## Target electron affinity: a search over sheets that contain sulfur

Which of 9 sheets that contain sulfur has an electron affinity of 5.395 eV, within 0.050 eV? We compute the electron affinity one candidate at a time with LDA in SIESTA 5.4.2. These calculations use structures relaxed with r2SCAN.

The table lists the band gap of each candidate, taken from earlier calculations.

<table>
<tr><th>candidate</th><th>band gap (eV)</th></tr>
<tr><td>In6Se5S</td><td>1.44</td></tr>
<tr><td>Pt3Se2S4</td><td>1.60</td></tr>
<tr><td>Zr2PtSe2S4</td><td>1.06</td></tr>
<tr><td>ZrPt2Se2S4</td><td>1.12</td></tr>
<tr><td>Ga6Se5S</td><td>1.91</td></tr>
<tr><td>Ga2TeS</td><td>1.42</td></tr>
<tr><td>Al6Se5S</td><td>1.87</td></tr>
<tr><td>Ga2SeS</td><td>2.16</td></tr>
<tr><td>Zr3Se2S4</td><td>0.88</td></tr>
</table>

The choice is guided by earlier results for sheets that contain sulfur: where the band gap is larger, the electron affinity is mostly smaller. Starting with Zr2PtSe2S4, the electron affinity comes out as 5.159 eV. Since the value is too low, we pick Zr3Se2S4 with its smaller band gap (0.88 eV) and obtain 5.414 eV. That matches 5.395 eV within tolerance, and this crystal is the one looked for, found after two runs.